For NbW2 (Fmmm), the biaxial strain in the (001) plane was sought at which the Fermi velocity equalled 7.3 ×10⁵ m/s to within 0.1 ×10⁵ m/s. The Fermi velocity was calculated with PBE using SIESTA 5.4.2. No settings other than 0, +0.8, +1.6 and +2.4 % could be used for the runs.

Starting at 0 %, the calculation gave a value of 7.9 ×10⁵ m/s.
Because the opening run sat at an extreme of the range and its result exceeded the target, the search continued from the one side left open. Setting +1.6 % was tried next and yielded 7.5 ×10⁵ m/s.
A linear estimate put the target at approximately +2.40 %. The closest setting that could be used was +2.4 %, where the result was 7.3 ×10⁵ m/s.
The search was completed at +2.4 %, where the value of 7.3 ×10⁵ m/s met the target.